The question here concerns GaAlSb2 (P-4m2): what biaxial strain in the (001) plane brings its maximum zone-centre phonon frequency without LO shift to 319.0 cm⁻¹, give or take 0.7 cm⁻¹? Calculations with PBE, carried out in Quantum ESPRESSO, provide the answer. Runs can be made at -3, -2, -1 and 0 %, but not at values in between or beyond these.

We begin at -2 %, where the calculation yields 323.4 cm⁻¹. So far the value is above the target. To learn which way to go, we make a second run at -3 %, and it returns 328.8 cm⁻¹. If the last two results are joined by a straight line, the target falls at about -1.2 %. The closest setting on offer is -1 %, which gives 318.6 cm⁻¹. This lies within the tolerance of the target, so the search ends here.

The following table brings together all of these runs and keeps them in the order in which they were made.

```
strain (%)  max. phonon at Γ, no LO shift (cm⁻¹)
-2                                         323.4
-3                                         328.8
-1                                         318.6
```